# Adjusting pressure to reach a set lattice parameter a for BP (wurtzite)

Runs with PET-MAD-S 1.6 in UPET 0.3.1 are used to locate the pressure at which the lattice parameter a of BP (wurtzite) equals 3.180 Å, within 0.003 Å. Runs can be set up at 0, 2.5, 5, 7.5 and 10 GPa. Intermediate settings are not possible.

Starting at 0 GPa, the result is 3.196 Å.

Current value: too high. Since pressure usually shortens the lattice parameters, the next setting is 2.5 GPa. Result: 3.181 Å.

The target was 3.180 Å, and this result is within tolerance. Done.